## A hunt through crystals that contain aluminium for a given estimated Vickers hardness

The search covers 12 crystals that contain aluminium. The goal is an estimated Vickers hardness of 5.5 GPa, within 0.1 GPa. One by one, candidates get a PBE+D3 calculation in CP2K. Earlier calculations supply one number per candidate: its formation energy. The table gives these numbers.

| candidate | structure | formation energy (eV/atom) |
|---|---|---|
| Al3Sb2As | I-4m2 | -0.2583 |
| Al4Sb2AsP | Pm | -0.3428 |
| Al4SbAs3 | Amm2 | -0.3905 |
| AlGa2As2P | I-4m2 | -0.4372 |
| Al3As2P | P3m1 | -0.5374 |
| AlAs | zinc blende | -0.4845 |
| Al3SbAsP | P3m1 | -0.3747 |
| Al3InSb2As2 | Pmm2 | -0.2585 |
| Al4SbAs3 | P-43m | -0.3936 |
| AlIn3SbAs3 | P3m1 | -0.2091 |
| Al3GaSb2As2 | Pm | -0.2887 |
| Al2Ga3Sb3P2 | Imm2 | -0.2736 |

Among crystals that contain aluminium, a higher formation energy mostly goes with a lower estimated Vickers hardness, according to earlier results. The search uses this to pick the next candidate.

First up is Al3Sb2As, with an estimated Vickers hardness of 5.0 GPa. To bring the value up, we need a lower formation energy. Al4Sb2AsP has -0.3428 eV/atom and gives 5.5 GPa. So the search has found its crystal. It took two runs.